**Finding the shear strain between [11-20] and [1-100] at which Ru (hcp) reaches a target Fermi velocity**

At which shear strain between [11-20] and [1-100] does the Fermi velocity of Ru (hcp) reach 6.85 ×10⁵ m/s, within 0.01 ×10⁵ m/s? This question is answered by calculations with PBEsol in the unnamed code. The setup permits calculations at 0, +2.25, +4.5 and +6.75 %, and no other values can be chosen.

The run at 0 % serves as a starting point and gives 7.00 ×10⁵ m/s. An initial value above the target, obtained at the limit of the range, left settings on only one side to try. Next was +4.5 %: 6.91 ×10⁵ m/s. The last two runs suggest, by a linear estimate, a setting of about +7.5 %. The closest one available is +6.75 %, and it yields 6.84 ×10⁵ m/s. The result falls within the tolerance, and the search stops after three runs.

A complete list of the runs, given in the order in which they were performed, appears in the table below.

\begin{tabular}{lr}
\hline
strain (\%) & mean Fermi velocity (×10⁵ m/s) \\
\hline
0 & 7.00 \\
4.5 & 6.91 \\
6.75 & 6.84 \\
\hline
\end{tabular}